### Screening crystals of space group Cm that contain platinum for a target bulk modulus

Among 9 crystals of space group Cm that contain platinum, we look for one whose bulk modulus is 190.58 GPa, give or take 5.00 GPa, using MACE-MPA-0 in MACE 0.3.16 to calculate one candidate after another. Earlier calculations give the formation energy of each candidate, as listed below.

| candidate | formation energy (eV/atom) |
|---|---|
| Al5Ni2Pt2Ir | -0.77 |
| TiNi2Pt2Mo | -0.46 |
| Fe2Ni2Pt | -0.07 |
| Ce2CdPt2Pb | -0.73 |
| Co7PtSiGe7 | -0.30 |
| Co2CuPt | 0.01 |
| K2Pt4Se3S3 | -0.67 |
| FePtB | -0.13 |
| Co2Ni4PtIrSi8 | -0.56 |

Among crystals of space group Cm that contain platinum, a higher formation energy has mostly gone with a higher bulk modulus in earlier results, and the search uses this to pick candidates.

For Al5Ni2Pt2Ir, the first candidate, the result is 152.48 GPa. The value is below the target, so the next choice is K2Pt4Se3S3, with a higher formation energy of -0.67 eV/atom, and it gives 28.59 GPa. Here the rule of thumb fails: K2Pt4Se3S3 takes the result away from the target. Clearly the formation energy is not the whole story, and the search goes on. Since the result is too low, the search turns to Co2CuPt, whose formation energy is higher at 0.01 eV/atom. Its result is 191.55 GPa. The value lies within the tolerance, which makes this crystal the answer to the search.